Band gap of AlGaInP3 (P3m1) as a function of biaxial strain in the (0001) plane

Task: find the biaxial strain in the (0001) plane at which AlGaInP3 (P3m1) has a band gap of 0.96 eV, give or take 0.01 eV. Each run uses revPBE in GPAW. The geometries come from an earlier relaxation with PBEsol. The available settings are 0, +1, +2 and +3 %. No others can be run.

To begin, we take 0 %. This yields 1.26 eV. Starting at an extreme setting gave a value that was too high. Only one direction is now open. The next run uses +2 % and returns 1.09 eV. Fit a straight line to the last two points. It meets the target at about +3.5 %. So the next run is at +3 %, the nearest setting, and gives 0.97 eV. This meets the target of 0.96 eV. We stop here.